Calculations at the PET-OMat-S level in UPET 0.3.1 are used here to find at which strain along [100] under uniaxial stress the transverse strain of LaYAl2O6 (Imm2) equals -0.17 %, within 0.03 %. The available settings are -1.6, -0.8, +0.8 and +1.6 %, and runs at settings in between are not possible.

Starting at +1.6 %, the calculation gives -0.33 %.

The value so far is too low. Because a crystal that is stretched in one direction usually shrinks across it, the next run uses +0.8 %, which gives -0.17 %. This lies within the tolerance, so the search ends here.